Calculations with RPBE, performed in SIESTA 5.4.2, are used to locate the strain along [010] under uniaxial stress at which Al5NiCu2Rh2 (C2/m) has a volume per atom of 14.55 Å³, within 0.01 Å³. Calculations are available only at the following settings: -1.6, -0.8, 0, +0.8 and +1.6 %.

The first run, at 0 %, gives 14.44 Å³. It is well established that stretching a crystal usually gives it more volume. As the current result was too low, the setting +1.6 % was the sensible next choice, and it returned 14.55 Å³. That is close enough to the target of 14.55 Å³, so the search stops after two runs.